Mean nearest-neighbour distance across crystals that contain carbon: a targeted search

Among 12 crystals that contain carbon, one is sought whose mean nearest-neighbour distance lies within 0.030 Å of 2.284 Å. Each candidate is calculated in turn with r2SCAN in VASP. For each candidate the mean atomic mass is known in advance. The table gives these values.

```json
[
  {"candidate": "SrCO3", "structure": "R-3c", "mean atomic mass (u)": 29.53},
  {"candidate": "Hf2AlC", "structure": "P6_3/mmc", "mean atomic mass (u)": 98.99},
  {"candidate": "Si4GeC3", "structure": "Pm", "mean atomic mass (u)": 27.63},
  {"candidate": "Hf2Mo2CN3", "structure": "R-3m", "mean atomic mass (u)": 75.36},
  {"candidate": "TiWC", "structure": "P3m1", "mean atomic mass (u)": 81.24},
  {"candidate": "Ti6AlSnC2", "structure": "Fm-3m", "mean atomic mass (u)": 45.69},
  {"candidate": "Ca2HgC3N6", "structure": "C2/m", "mean atomic mass (u)": 33.40},
  {"candidate": "Si4GeSn2C5", "structure": "Pm", "mean atomic mass (u)": 40.20},
  {"candidate": "TaNbC2", "structure": "Cm", "mean atomic mass (u)": 74.47},
  {"candidate": "NbInCS", "structure": "R3m", "mean atomic mass (u)": 62.95},
  {"candidate": "Ta4CN3", "structure": "Pm-3m", "mean atomic mass (u)": 97.23},
  {"candidate": "Hf4CN3", "structure": "R-3m", "mean atomic mass (u)": 96.00}
]
```

For crystals that contain carbon, previous results show that the mean nearest-neighbour distance is mostly larger where the mean atomic mass is higher. The next candidate is chosen with this in mind. The search starts with NbInCS, which gives 2.370 Å. Above target. Next: Ti6AlSnC2, lower mean atomic mass (45.69 u). Result: 2.275 Å. That identifies the crystal in question, and the search stops here.